Which of 10 crystals of space group Pa-3 has a Debye temperature of 366.16 K, within 20.00 K? We answer this by calculating candidates one by one with r2SCAN in the unnamed code.

The table below lists the mean nearest-neighbour distance of each candidate, taken from earlier calculations.

```
candidate	mean nearest-neighbour distance (Å)
PdTe2	2.76
MoP2	2.30
IrO2	2.00
HfO2	2.11
OsS2	2.28
PtAs2	2.45
RuO2	1.98
NiAs2	2.39
RuTe2	2.67
GeO2	1.92
```

Earlier results help here. Among crystals of space group Pa-3, those whose mean nearest-neighbour distance is larger mostly have a Debye temperature that is lower, and this guides the choice. For RuO2, the first candidate, the result is 722.10 K. The value lies above the target, so the next candidate should have a larger mean nearest-neighbour distance. We choose PtAs2 (2.45 Å) and obtain 385.20 K. That settles the search: this crystal is the one that was looked for.